Target: a strain normal to the plane of -1.957 % for ReSeS (P-3m1), within 0.200 %. The biaxial strain in the (0001) plane is varied, and each run is calculated with PBE+D3(BJ) in VASP. Results can be obtained for -2, -1, +1 and +2 %, but not for intermediate or other settings.

Starting at -2 %, the result is 2.422 %. As the value is too high and a crystal that is stretched in a plane usually gets thinner across it, the next run uses +1 %. The result is -0.939 %. By linear estimate from the last two runs, the target lies at about +1.9 %. The run at +2 %, the nearest setting available, gives -1.841 %. This lies within the tolerance, and the search is complete.